## Control of band gap in CdF2 (fluorite) by share of Cd replaced by Ba

The task is to find the share of Cd replaced by Ba at which CdF2 (fluorite) has a band gap of 4.17 eV, to within 0.10 eV. Calculations with PBEsol, run in Quantum ESPRESSO, are used for this. Runs can be carried out at 0, 25, 50, 75 and 100 %, and at no other setting.

The search starts at 100 %. The result there is 6.75 eV.

An extreme setting was used first, and the value it produced is above the target. Because no setting lies further out, the search proceeds inward to 50 %, which gives 3.84 eV.

The target is bracketed by the runs at 50 % and 100 %. At 75 %, in between, the result is 4.56 eV.

Neither 50 % nor 75 % gives a result within the tolerance, although these neighbouring settings bracket the target of 4.17 eV. Of the two, 50 % is closer, with 3.84 eV. Interpolating linearly between them gives about 61 % for the target.

The table that follows summarizes every run above, ordered as performed.

| share replaced (%) | band gap (eV) |
|---|---|
| 100 | 6.75 |
| 50 | 3.84 |
| 75 | 4.56 |